Among 14 crystals that contain nickel, the aim is one with a maximum atomic spin moment of 3.63 μB, within 0.10 μB. Candidates are calculated one after another with r2SCAN in Quantum ESPRESSO. The geometries come from a prior relaxation with PBEsol.

For each candidate, the density of states near the Fermi level is known from previous calculations:

| candidate | DOS within 0.2 eV of the Fermi level (states/eV per atom) |
|---|---|
| Fe3NiO6 (R3) | 0.4 |
| Fe2NiPt (Pmmm) | 0.6 |
| MnFeNiPt (P4mm) | 0.6 |
| CoNi3B2 (Fmm2) | 0.5 |
| MnFeNiPd (P4mm) | 0.6 |
| CoNi2 (CdI2 type) | 1.0 |
| Ni2PdPt (Pmm2) | 1.3 |
| Mn2NiPt (P4/mmm) | 0.3 |
| Ni2Pt (CdI2 type) | 1.3 |
| CoNiCu (Cm) | 0.9 |
| MnNi2Si (Heusler) | 0.5 |
| Co2NiPt (P4/mmm) | 0.8 |
| FeNi2Pt (Pmm2) | 0.8 |
| FeNi3B2 (Fmm2) | 0.6 |

The choice of candidates rests on earlier results for crystals that contain nickel: those with a higher density of states near the Fermi level mostly have a smaller maximum atomic spin moment. For CoNi3B2, the first candidate, the result is 1.37 μB. The value is too low, so a lower density of states near the Fermi level is needed. Mn2NiPt, at 0.3 states/eV per atom, gives 3.93 μB. The last two results give a linear estimate of about 0.3 states/eV per atom for the density of states near the Fermi level. Among the remaining candidates, Fe3NiO6 is nearest at 0.4 states/eV per atom. It gives 3.57 μB. This crystal is the one being sought, so the search ends after three runs.